Sought: the biaxial strain in the (110) plane at which Sr2TaAlO6 (P4/mmm) has a volume per atom of 12.489 Å³, within 0.020 Å³. Calculated with PET-OMat-S in UPET. Calculations can be run at -0.75, 0, +0.75 and +1.5 % only.

Starting at 0 % gives 12.360 Å³. The current value is too low. It is known that stretching a crystal usually gives it more volume. The next setting is therefore +1.5 %, giving 12.616 Å³. The last two runs, joined by a straight line, put the target at about +0.76 %. The run at +0.75 %, nearest available, gives 12.487 Å³. This meets the target within the tolerance. The search ends after three runs.

For reference, the complete sequence of runs is tabulated below.

```json
[
  {"strain (%)": 0, "volume per atom (Å³)": 12.360},
  {"strain (%)": 1.5, "volume per atom (Å³)": 12.616},
  {"strain (%)": 0.75, "volume per atom (Å³)": 12.487}
]
```